# Tuning the surface energy of WSiGe (Cmcm) by thickness of a film with (010) faces

At which thickness of a film with (010) faces does the surface energy of WSiGe (Cmcm) reach 1.796 J/m², within 0.009 J/m²? This was determined by PBE calculations in VASP. Results can be obtained at 4, 8.1, 12.1 and 16.1 Å, but not at intermediate or further settings.

The search begins at 4 Å, where the result is 1.515 J/m². With the first run at the outermost setting and its value too low, only settings on the opposite side are left to consider. The next run, at 8.1 Å, gives 1.774 J/m².

The last step went in the right direction but not far enough, so the next run is at 12.1 Å, which gives 1.796 J/m². This result is close enough to the target, within the stated tolerance, and the search ends at this point.